The aim here is to find the strain along [111] under uniaxial stress at which TiCo3 (Cu3Au type) has a volume per atom of 11.28 Å³ to within 0.01 Å³. We address this with PBEsol in the unnamed plane-wave code. Runs are available at 0, +0.8, +1.6 and +2.4 % and at no other settings.

The first run, at 0 %, gives 11.15 Å³. The value so far is too low. Since stretching a crystal usually gives it more volume, the next run moved to +1.6 %, which gave 11.28 Å³. That result lies within the tolerance, and no further runs were needed. The search took two runs in total.